The aim is a crystal among 9 crystals of two elements whose volume per atom is 23.5 Å³, within 0.3 Å³. The volume per atom is obtained with PBE+TS in VASP for one candidate after another. Known values of the mean atomic mass for all candidates are given below.

```
candidate           mean atomic mass (u)
GaN (wurtzite)                      41.9
HfS2 (CdI2 type)                    80.9
TaS2 (P6_3/mmc)                     81.7
GaP (wurtzite)                      50.3
GaAs (wurtzite)                     72.3
HgTe (zinc blende)                 164.1
BeTe (zinc blende)                  68.3
PtS2 (CdI2 type)                    86.4
HgS (zinc blende)                  116.3
```

For crystals of two elements, earlier results link the mean atomic mass to the volume per atom: where the mean atomic mass is higher, the volume per atom is mostly larger. The choice of candidates follows this.

BeTe comes first and gives a volume per atom of 22.4 Å³.

This is too low, so a crystal with a higher mean atomic mass is next: GaAs, at 72.3 u. It gives 23.4 Å³.

This is the crystal that was looked for, and the search ends.